The question was which of 13 crystals of four elements has a density of 6.76 g/cm³, to within 0.30 g/cm³. I calculated the density for one candidate at a time with PBE in the unnamed plane-wave code.

We already have the mean atomic mass for all of them, as listed here.

```
candidate,structure,mean atomic mass (u)
Zn4Cd2Se3S3,Cm,68.3
Si2GeSn3N8,Pm,42.6
NaScInHg,P4/nmm,95.8
ZrIr6Si3Ge3,P-6m2,119.0
Ba3Nb2MnO9,P-3m1,53.1
Al2Ga6PN7,Cm,37.6
CdNi3Ge4S8,Pm,52.2
Zn3CdSeS3,Cm,60.5
TiTaNb2C3,R3m,64.4
Si3Ge4Pb2C,Cm,80.1
TaW2Mo2C5,P3m1,80.1
ScAlGa2N4,Pm,33.4
Ti3Co3SiGe2,P-6,54.9
```

Earlier results for crystals of four elements show that those with a higher mean atomic mass mostly have a higher density, and I used that to guide the choice.

The search began with Zn3CdSeS3, giving 4.48 g/cm³.

Since the result is below the target, I picked Si3Ge4Pb2C, whose mean atomic mass is higher, at 80.1 u. It came out at 6.10 g/cm³.

Going by a straight line through the last two results, the target should lie at a mean atomic mass near 88.1 u. I chose NaScInHg (95.8 u), the closest of those not yet tried, and got 6.85 g/cm³.

This crystal fits the target, so no further candidates needed checking.